The in-plane stress of Si3Ge4Sn (P3m1) depends on the biaxial strain in the (11-20) plane. We look for the biaxial strain in the (11-20) plane that gives 0.7 GPa, within 0.1 GPa. For this we run PET-OMat-S calculations in UPET. Only a fixed set of settings is available. These are -1, -0.5, +0.5 and +1 %.

The first run is at -1 %. It gives -1.4 GPa.
The last result was too low. The next step follows from the fact that more stretching needs more tensile stress. We therefore try +0.5 %. The run gives 0.7 GPa.
The result agrees with 0.7 GPa within the tolerance. The search ends after two runs.